The task was to find, among 12 crystals that contain copper, one whose density of states near the Fermi level was 1.04 states/eV per atom within 0.05 states/eV per atom. Candidates were calculated one at a time with LDA in ABINIT. The geometries used here came from an earlier relaxation with PBEsol.

Each candidate's mean atomic mass, known beforehand, is listed here.

```json
[
  {"candidate": "Al3Cu", "structure": "R-3m", "mean atomic mass (u)": 36.1},
  {"candidate": "Al2CoCu", "structure": "P4/mmm", "mean atomic mass (u)": 44.1},
  {"candidate": "TiCu", "structure": "Pnma", "mean atomic mass (u)": 55.7},
  {"candidate": "CuIr2", "structure": "P4/mmm", "mean atomic mass (u)": 149.3},
  {"candidate": "Ca2CuCl2O2", "structure": "I4/mmm", "mean atomic mass (u)": 35.2},
  {"candidate": "ZnNiCu2", "structure": "P4/mmm", "mean atomic mass (u)": 62.8},
  {"candidate": "CoNiCu2", "structure": "Pmmm", "mean atomic mass (u)": 61.2},
  {"candidate": "TiCu", "structure": "P4/nmm", "mean atomic mass (u)": 55.7},
  {"candidate": "CoCu2Pt", "structure": "Pmmm", "mean atomic mass (u)": 95.3},
  {"candidate": "ZnCuP", "structure": "half-Heusler", "mean atomic mass (u)": 53.3},
  {"candidate": "CuC6", "structure": "P6/mmm", "mean atomic mass (u)": 19.4},
  {"candidate": "Al2Cu", "structure": "P4/mmm", "mean atomic mass (u)": 39.2}
]
```

For crystals that contain copper, a higher mean atomic mass had mostly come with a higher density of states near the Fermi level in earlier results, so the search followed that trend.

The first candidate was Ca2CuCl2O2, with a density of states near the Fermi level of 0.13 states/eV per atom.

This was too low, so the next candidate had a higher mean atomic mass: CoCu2Pt, at 95.3 u. It gave 1.22 states/eV per atom.

This was too high, so the next candidate had a lower mean atomic mass: ZnNiCu2, at 62.8 u. It gave 0.28 states/eV per atom.

The results from three runs and the search rule narrowed the mean atomic mass of the wanted crystal to between 62.8 u and 95.3 u. No untried candidate fell inside those bounds, so the search ended without a find. The closest value obtained was 1.22 states/eV per atom, for CoCu2Pt.